This search uses PBEsol in VASP 6.6.1 to find out at which pressure the change in volume per atom of Cd3Ge3B2C2 (P-6m2) comes to -4.0 %, within 0.2 %. The available settings are limited to 1.5, 3, 4.5 and 6 GPa.

The first run, at 6 GPa, gives -5.2 %. Run one used an extreme setting, and its value was too low. That leaves settings on one side only, and 4.5 GPa comes next, giving -4.0 %. This is close enough to -4.0 %, and the search ends.